The question is which of 11 crystals of three elements has an elastic constant C12 of 43.91 GPa, within 5.00 GPa. I calculate the elastic constant C12 with LDA in VASP, one candidate at a time.

Earlier calculations give the volume per atom for each candidate, listed below.

```
candidate     structure  volume per atom (Å³)
Zn2CdSe3           P3m1                 23.48
MgInGe     half-Heusler                 23.21
CaAgAs         P6_3/mmc                 20.85
AgAu2Sn           P-6m2                 20.57
Rb2TeCl6          Fm-3m                 26.84
Ca2Pt3O8           R-3m                 12.79
RhRu3N            Pm-3m                 12.11
Y3InN4            Pm-3m                 13.67
NaPF4              R-3m                 11.24
Al6SbAs5           P3m1                 23.48
NiPdSi     half-Heusler                 13.76
```

For crystals of three elements, earlier results show the elastic constant C12 mostly falling as the volume per atom rises. I use this to pick the next candidate. First comes Rb2TeCl6. Its elastic constant C12 is 16.80 GPa. Too low, so I move to a smaller volume per atom. Zn2CdSe3 has 23.48 Å³ and comes out at 47.00 GPa. This lies within the tolerance, so the search ends with this crystal after two runs.